Locating the biaxial strain in the (0001) plane at which GaN (wurtzite) reaches a set mean nearest-neighbour distance

Question: at which biaxial strain in the (0001) plane does the mean nearest-neighbour distance of GaN (wurtzite) reach 1.9211 Å, within 0.0010 Å? We answer it with calculations using PBEsol in Quantum ESPRESSO 7.5. The available settings are -2.25, -1.5, -0.75 and 0 %. There are no runs at any other setting.

The first calculation, at 0 %, yields 1.9458 Å. The value so far is too high. Since stretching a crystal usually moves its atoms apart, the next setting to try is −1.5 %, on the side that this points to. It gives 1.9286 Å. A linear estimate from the last two runs gives about −2.15 %. The closest available setting is −2.25 %, and it gives 1.9204 Å. That is close enough to 1.9211 Å, within the tolerance, so the search ends after three runs.